We searched for the pressure that brings the maximum zone-centre phonon frequency without LO shift of Mg (hcp) to 257.47 cm⁻¹ within 1.00 cm⁻¹, calculating each setting with PBEsol in Quantum ESPRESSO. Calculations are available only at 0, 0.5, 1 and 2 GPa, so the answer is limited to these settings.

The search began at 1 GPa, where the value is 263.06 cm⁻¹.
The value is above the target, but a single run gives no direction, so we tried 0 GPa next and obtained 251.59 cm⁻¹.
From a straight line through the two latest points, the target should lie at about 0.51 GPa. The closest setting, 0.5 GPa, gives 257.42 cm⁻¹.
With this the target of 257.47 cm⁻¹ is met within the tolerance, and the search is complete.